Density of SiGe3 (C2/m) as a function of biaxial strain in the (001) plane

For SiGe3 (C2/m), we look for the biaxial strain in the (001) plane that gives a density of 4.62 g/cm³ within 0.01 g/cm³. The density is calculated with PBE, using VASP. Runs can be done at -3, -2, -1 and 0 %, and at no other setting.

The first run, at 0 %, gives 4.43 g/cm³.

At this point the result is too low. It is known that stretching a crystal usually lowers its density. Applying this, the next setting is −1 %, and the run gives 4.49 g/cm³.

A straight line through the last two runs reaches the target at about −3.2 %. The nearest available setting is −3 %, and it gives 4.62 g/cm³.

This is within the tolerance, so the search ends.

All runs from this section are collected in the following table, in the order they were carried out.

```
strain (%)	density (g/cm³)
0	4.43
-1	4.49
-3	4.62
```